The target is a band gap of 2.549 eV for CdO (wurtzite), within 0.040 eV, and the variable to adjust is the thickness of a film with (11-20) faces. Each run was a calculation with HSEsol in VASP. Before these calculations, the structures were relaxed using a different method, PBEsol. The calculations were limited to the settings 3.6, 5.4, 7.2 and 9.1 Å. Any answer therefore refers to one of these values rather than to a point in between.

The search began with a run at 7.2 Å, giving 1.863 eV.

As the value is too low and the right direction is not yet known, the next run was at 9.1 Å. It gives 1.702 eV.

This moved away from the target, so I went in the opposite direction to 5.4 Å, which gives 2.060 eV.

The change was in the right direction but too small, so a run was made further along at 3.6 Å, giving 2.531 eV.

This is within the tolerance, so the search ended here.